This entry searches 9 crystals of space group P4/mmm for a formation energy of -0.677 eV/atom within 0.080 eV/atom, calculating one candidate at a time by RPA@r2SCAN in VASP. Before these calculations I relaxed the crystal structures with a different method, r2SCAN. Each candidate's mean atomic mass is given below. These values are known before the search starts.

```json
[
  {"candidate": "AlCuPd2", "mean atomic mass (u)": 76},
  {"candidate": "ZnCuO2", "mean atomic mass (u)": 40},
  {"candidate": "VGa", "mean atomic mass (u)": 60},
  {"candidate": "CaCdO2", "mean atomic mass (u)": 46},
  {"candidate": "SrCdO2", "mean atomic mass (u)": 58},
  {"candidate": "MgCdO2", "mean atomic mass (u)": 42},
  {"candidate": "IrW", "mean atomic mass (u)": 188},
  {"candidate": "TaRh", "mean atomic mass (u)": 142},
  {"candidate": "CaHgF4", "mean atomic mass (u)": 53}
]
```

I choose candidates with the help of earlier results for crystals of space group P4/mmm: in these, the mean atomic mass and the formation energy mostly rise together, so a higher mean atomic mass points to a higher formation energy. A first calculation, for MgCdO2, gives a formation energy of -2.014 eV/atom. To bring the value up I take TaRh, whose mean atomic mass of 142 u is higher. It yields -0.472 eV/atom. To bring the value down I take AlCuPd2, whose mean atomic mass of 76 u is lower. It yields -0.646 eV/atom. This crystal fits -0.677 eV/atom, and it ends the search after three runs.